### Tuning the volume per atom of P (black phosphorus) by biaxial strain in the plane normal to [001]

This page records a search for the biaxial strain in the plane normal to [001] that brings the volume per atom of P (black phosphorus) to 20.29 Å³ (tolerance 0.04 Å³), using r2SCAN+rVV10 as implemented in the unnamed plane-wave code. Calculations are available only at -3.48, -2.64, -2.56, -0.56, 0, +0.48, +1, +1.93 and +2.3 %.

A first calculation at 0 % gives a value of 19.71 Å³. So far the value is too low. It is known that stretching a crystal usually gives it more volume. The search therefore continues with +0.48 %, and the result is 19.84 Å³.

From a linear estimate based on the last two runs, about +2.142 % is expected to give the target. The calculation is therefore run at +2.3 % and returns 20.31 Å³. This value meets the target within the tolerance, and the search is therefore complete.